### Which of the films with (001) faces that contain aluminium has the wanted work function?

Among 8 films with (001) faces that contain aluminium, one with a work function of 4.241 eV, within 0.030 eV, is wanted. The calculations are done with PBEsol in SIESTA, candidate by candidate. Earlier calculations give the mean nearest-neighbour distance for every candidate, as shown in the following table.

| candidate | crystal structure | film | mean nearest-neighbour distance (Å) |
|---|---|---|---|
| Zn2Al5(001) | C2/m | 8.3 Å | 2.686 |
| Ti3AlGaSn(001) | – | 14 Å, Sn at the surface | 2.751 |
| Al5Co(001) | P2/m | 13.0 Å | 2.584 |
| Zr2AlPt(001) | – | 8 Å, Al at the surface | 2.737 |
| Ti3Al2Ga(001) | – | 14 Å, Al at the surface | 2.750 |
| Ti2AlRu2Si(001) | – | 7 Å, Al at the surface | 2.445 |
| Al(001) | fcc | 4.0 Å | 2.845 |
| Li9Al4(001) | C2/m | 15.5 Å | 2.703 |

Earlier results for films with (001) faces that contain aluminium show that those with a larger mean nearest-neighbour distance mostly have a larger work function. We use this to guide the choice of the next candidate.

1. A first calculation for Ti3AlGaSn(001) gives 4.108 eV.
2. That is too low. Moving to a larger mean nearest-neighbour distance, we take Al(001), whose mean nearest-neighbour distance is 2.845 Å. Its result is 4.237 eV.

This crystal is the one we were looking for, so the search ends after two runs.